Locating the biaxial strain in the (100) plane at which As3N5 (Imm2) attains a target density

Calculations with r2SCAN+rVV10 (VASP) are used to find the biaxial strain in the (100) plane that brings the density of As3N5 (Imm2) to 5.75 g/cm³, within 0.03 g/cm³. Calculations are available only at the following settings: -2.4, -1.2, 0, +1.2 and +2.4 %.

An initial run at 0 % gives 5.48 g/cm³.

The result so far is too low. Given that stretching a crystal usually lowers its density, -2.4 % is chosen next and yields 5.74 g/cm³. The target of 5.75 g/cm³ is thus reached within tolerance after two runs.